The question is which of 14 crystals with the hcp structure has a Young's modulus of 393.9 GPa, within 10.0 GPa. The Young's modulus is calculated for one candidate at a time with PET-MAD-S 1.6 in UPET 0.3.1.

Earlier calculations already give the volume per atom for every candidate, as listed here:

| candidate | volume per atom (Å³) |
|---|---|
| Ir | 14.36 |
| Ti | 17.45 |
| Zr | 23.61 |
| Ag | 17.47 |
| Ru | 13.52 |
| Al | 16.01 |
| Pb | 31.31 |
| Hf | 22.52 |
| Lu | 28.12 |
| Fe | 9.84 |
| Cu | 11.45 |
| Pd | 15.03 |
| Li | 21.13 |
| Mg | 22.77 |

Among crystals with the hcp structure, earlier results indicate that a larger volume per atom usually goes with a lower Young's modulus. That trend is used to guide the search.

First up is Ag, with a result of 81.9 GPa. As the result lies below the target, the search continues with Cu, where the volume per atom is smaller at 11.45 Å³, and obtains 130.8 GPa. The result is too low, so a crystal whose volume per atom is smaller comes next. That is Fe (9.84 Å³), which gives 398.0 GPa. This crystal fits the requirement, so no further candidates need to be checked.